### Tuning the pressure of AuBi (rock salt) by volume per atom

We want the volume per atom at which AuBi (rock salt) has a pressure of −1.9 GPa, with a tolerance of 0.1 GPa. Each run is an r2SCAN calculation in VASP. Runs can be done at 24.415, 25.794, 25.941, 26.164, 26.191 and 27.212 Å³, and at no other setting.

At 26.164 Å³, the first run gives −2.1 GPa. At this point the result is too low. It is known that a smaller volume means a higher pressure. Applying this, the next setting is 24.415 Å³, and the run gives 3.7 GPa.

Between 24.415 Å³ and 26.164 Å³ the result passes the target. The run at 25.941 Å³, inside this range, gives −1.5 GPa. The target of −1.9 GPa lies between the results of 25.941 Å³ and 26.164 Å³. These two settings are neighbours, so there is nothing left to try between them, and neither result is within the tolerance. The closer result belongs to 26.164 Å³, at −2.1 GPa. By linear interpolation, the target would be reached at about 26.090 Å³.